Calculations with PBE in CP2K 2026.2 are used to find the thickness of a film with (0001) faces at which the electron affinity of Al2O3 (R-3c) equals 1.75 eV within 0.02 eV. Only the settings 4.4, 8.7, 13.1 and 17.5 Å are available for calculation, and no values in between can be run.

The search begins at 4.4 Å, with a result of 2.20 eV.

The first run used the setting at one end of the range, and its result was too high. Only settings on one side remain, so the next run used 8.7 Å, which gave 1.89 eV.

That moved toward the target without reaching it, so the search goes on to 17.5 Å, which gives 1.75 eV.

Since the result is within the tolerance, the search ends.

The table below lists every run described above, in the order in which they were made.

<table>
<tr><th>thickness (Å)</th><th>electron affinity (eV)</th></tr>
<tr><td>4.4</td><td>2.20</td></tr>
<tr><td>8.7</td><td>1.89</td></tr>
<tr><td>17.5</td><td>1.75</td></tr>
</table>